We look for a crystal among 11 sheets that contain selenium whose minimum direct gap is 0.44 eV, to within 0.04 eV. Each candidate is calculated separately with rev-vdW-DF2, using VASP. Previous calculations provide the mean nearest-neighbour distance of all candidates, and we summarise them in the table that follows.

<table>
<tr><th>candidate</th><th>form</th><th>mean nearest-neighbour distance (Å)</th></tr>
<tr><td>HfSe2</td><td>2 layers</td><td>2.67</td></tr>
<tr><td>Hf3Se5S</td><td>single layer</td><td>2.61</td></tr>
<tr><td>Bi3SbTeSe3S2</td><td>single layer</td><td>2.84</td></tr>
<tr><td>PdSeO3</td><td>single layer</td><td>1.80</td></tr>
<tr><td>Pd2TeSe3</td><td>single layer</td><td>2.47</td></tr>
<tr><td>W2TeSe2S</td><td>single layer</td><td>2.51</td></tr>
<tr><td>Ga2Se5</td><td>single layer</td><td>2.44</td></tr>
<tr><td>Zr2Se3S</td><td>single layer</td><td>2.63</td></tr>
<tr><td>GaInTeSe</td><td>single layer</td><td>2.61</td></tr>
<tr><td>Ge2BiSbSe5</td><td>single layer</td><td>2.83</td></tr>
<tr><td>BiSbSe3</td><td>2 layers</td><td>2.88</td></tr>
</table>

Earlier results for sheets that contain selenium show that those with a larger mean nearest-neighbour distance mostly have a smaller minimum direct gap. This guides the choice of the next candidate.

1. The first calculation, for Hf3Se5S, gives 1.49 eV.
2. That is too high, so a crystal with a larger mean nearest-neighbour distance is next: Bi3SbTeSe3S2, with a mean nearest-neighbour distance of 2.84 Å. It gives 1.15 eV.
3. We are above the target and go to a larger mean nearest-neighbour distance: the calculation for BiSbSe3, with a mean nearest-neighbour distance of 2.88 Å, yields 0.42 eV.

This crystal is therefore the one we were looking for, and the search ends after three runs.